Among 11 crystals that contain silicon, the one sought has a minimum direct gap of 3.693 eV, allowing 0.200 eV. Its minimum direct gap is obtained candidate by candidate with rSCAN in VASP 6.6.1. Relaxed structures served as input, obtained beforehand with r2SCAN.

Below, the candidates appear with their mean atomic mass, which is known in advance.

| candidate | mean atomic mass (u) |
|---|---|
| SiC (P6_3mc) | 20.05 |
| Hf2SiSnO8 (Pm) | 52.65 |
| CrSi2 (P6_222) | 36.06 |
| Si4SnC5 (Imm2) | 29.11 |
| Si3Sn (Fmm2) | 50.74 |
| LuYSi2O7 (C2) | 39.28 |
| HfAl4Si2GeO14 (Cm) | 29.05 |
| SiGeP2O (P2_1) | 35.73 |
| SiGeO4 (C222_1) | 27.45 |
| Al2SiO5 (Cmcm) | 20.26 |
| SiGe (Pmm2) | 50.36 |

Earlier results for crystals that contain silicon show that those with a higher mean atomic mass mostly have a smaller minimum direct gap. This guides the choice among the candidates. The first candidate is SiGe, with a minimum direct gap of 0.820 eV. With the result too low, CrSi2 is chosen for its lower mean atomic mass of 36.06 u. It returns 0.761 eV. The result for CrSi2 moved away from the target, against the rule of thumb, so the mean atomic mass is not all that counts. Since the result falls short of the target, SiC follows, its mean atomic mass being lower at 20.05 u. The result is 3.811 eV. The search ends here, since this crystal meets the target of 3.693 eV.